Which of these 12 crystals that contain aluminium has a maximum zone-centre phonon frequency without LO shift of 627.85 cm⁻¹, give or take 20.00 cm⁻¹? One candidate at a time, PET-OMAD-S calculations in UPET 0.3.1 answer that.

The table below lists the mean nearest-neighbour distance of each candidate, as known from earlier calculations.

| candidate | structure | mean nearest-neighbour distance (Å) |
|---|---|---|
| Al2BAsP2 | I-4m2 | 2.23 |
| Al2Cu5Pt | R-3m | 2.47 |
| Al4Sb3As | I-42m | 2.55 |
| AlGaHgTe4 | I-4 | 2.66 |
| Sc3Al2BN6 | P3m1 | 1.87 |
| AlInBiAs | R3m | 2.58 |
| ScAlGa4N6 | P3m1 | 1.95 |
| Al3Pt5 | Cmmm | 2.60 |
| Al3AsPN | Imm2 | 2.18 |
| Al4PN3 | P-43m | 1.99 |
| AlGa2InAs4 | P-4m2 | 2.48 |
| AlGa4In3Sb8 | Pm | 2.68 |

Earlier results for crystals that contain aluminium show that those with a larger mean nearest-neighbour distance mostly have a lower maximum zone-centre phonon frequency without LO shift, which helps guide the choice.

A first run on AlGa4In3Sb8 yields 306.71 cm⁻¹. Since the result is below the target, I picked Al2BAsP2, with a smaller mean nearest-neighbour distance of 2.23 Å, and got 628.70 cm⁻¹. It falls within the tolerance, so the crystal has been found.